Which of 11 crystals of space group C2/m has a Debye temperature of 201.6 K, within 20.0 K? Each candidate is calculated in turn. The calculations use PET-MAD-S 1.6 in UPET. Each candidate already has a calculated mean nearest-neighbour distance. The values are as follows.

\begin{tabular}{lr}
\hline
candidate & mean nearest-neighbour distance (Å) \\
\hline
Sn2Pb2Te3Se & 3.1363 \\
Ta2Br & 2.6922 \\
Mg2ZnC3N6 & 1.4643 \\
Pb2SeS & 3.0185 \\
TaWSi4 & 2.6254 \\
Hf2Ti3NbN6 & 2.1677 \\
SrTl2PbI6 & 3.2975 \\
HfTa3C2 & 2.1992 \\
Pb5SeS4 & 2.9923 \\
TiTa5C6 & 2.2074 \\
Rb12IBr10Cl & 3.5416 \\
\hline
\end{tabular}

Earlier results cover crystals of space group C2/m. In them, a lower Debye temperature usually accompanies a larger mean nearest-neighbour distance. That trend guides which candidate comes next. A first calculation for Ta2Br gives 272.5 K. The result is above the target. So a crystal with a larger mean nearest-neighbour distance comes next: Pb5SeS4, at 2.9923 Å. It yields 205.5 K. This crystal is the one sought. The search ends.